# Finding a target elastic constant C12 among crystals that contain zirconium

We search 10 crystals that contain zirconium for an elastic constant C12 of 126.17 GPa within 4.00 GPa, running HSE06 in VASP on one candidate after another. For each candidate, the formation energy is known from earlier calculations and appears in the following table.

| candidate | structure | formation energy (eV/atom) |
|---|---|---|
| ZrSiGeSnO8 | I-4m2 | -2.4526 |
| ZrSiO4 | I4_1/amd | -3.3423 |
| ZrIrSb | half-Heusler | -1.2387 |
| MgZrInIr | F-43m | -0.6435 |
| Zr2SiGeO8 | I-4m2 | -3.0238 |
| MgZrTlIr | F-43m | -0.4033 |
| ZrSiS4 | I4_1/amd | -1.1260 |
| MgZrAlIr | F-43m | -0.8059 |
| ZrHfSiGeO8 | I-4m2 | -3.0457 |
| ZrSiSe4 | I4_1/amd | -0.8863 |

The choice draws on earlier results for crystals that contain zirconium: where the formation energy is higher, the elastic constant C12 is mostly higher as well.

Starting with ZrIrSb, we obtain 117.01 GPa. Too low. The next choice is ZrSiSe4, with a higher formation energy of -0.8863 eV/atom, and it returns 25.35 GPa. ZrSiSe4 breaks the rule of thumb and moves the value away from the target. Other factors besides formation energy clearly matter, so the search proceeds. To raise the value, we pick a crystal with a higher formation energy, MgZrTlIr at -0.4033 eV/atom. It gives 132.51 GPa. A straight line through the last two results puts the target at a formation energy of about -0.4319 eV/atom. The closest remaining candidate is MgZrInIr, at -0.6435 eV/atom, and it gives 127.65 GPa. This crystal fits the target of 126.17 GPa, and the search stops here.